The search concerns which of 10 crystals of four elements has a mean nearest-neighbour distance of 2.010 Å to within 0.030 Å. Candidates are evaluated one by one using LDA in CP2K. The candidates are listed below together with their known mean atomic masses.

| candidate | mean atomic mass (u) |
|---|---|
| Si3GeSnC3 (Pm) | 38.95 |
| AlGaIn2P4 (Pm) | 56.28 |
| InB3AsN3 (Pmm2) | 33.02 |
| Mg2Zn2CdTe5 (I-4m2) | 92.98 |
| ScGeBiTe4 (I-4m2) | 119.57 |
| B8Sb3As4N (P3m1) | 47.84 |
| AlGa2InAs4 (Cm) | 72.62 |
| KTi2PC (P4mm) | 35.56 |
| AlGa2Cu3O6 (C2/m) | 37.76 |
| Si6GeSnC4 (P1) | 33.99 |

Among crystals of four elements, a larger mean nearest-neighbour distance has mostly been found together with a higher mean atomic mass in earlier work. The selection is guided accordingly. The search begins with InB3AsN3, for which a mean nearest-neighbour distance of 1.545 Å is calculated. The result lies below the target, and the next candidate is therefore AlGa2InAs4, whose mean atomic mass is higher at 72.62 u. A value of 2.455 Å is obtained. Taking a straight line through the preceding two results, a mean atomic mass near 53.26 u is predicted. Among the remaining crystals, AlGaIn2P4 (56.28 u) is nearest and yields 2.388 Å. A lower mean atomic mass is sought next because the value is too high, and Si6GeSnC4, with a mean atomic mass of 33.99 u, gives 1.981 Å. This result is within the tolerance, so this crystal was identified as the one sought.